### Finding the biaxial strain in the (0001) plane that gives GaAlN2 (P3m1) a chosen in-plane stress

Let's find the biaxial strain in the (0001) plane at which the in-plane stress of GaAlN2 (P3m1) hits -7.2 GPa, within 1.0 GPa. We use UPET with PET-MAD-S 1.6 for each run. The list of possible settings is short: -3, -1.5, +1.5 and +3 %. Nothing outside that list can be run.

We begin at +1.5 %, which gives 6.4 GPa. Here the physics tells us where to go: more stretching needs more tensile stress. Our value is too high, so we step to -3 % and get -15.0 GPa. A straight line through the last two runs reaches the target at about -1.4 %. The nearest setting we can use is -1.5 %, and it gives -7.0 GPa. That is within the tolerance, and the search stops after three runs.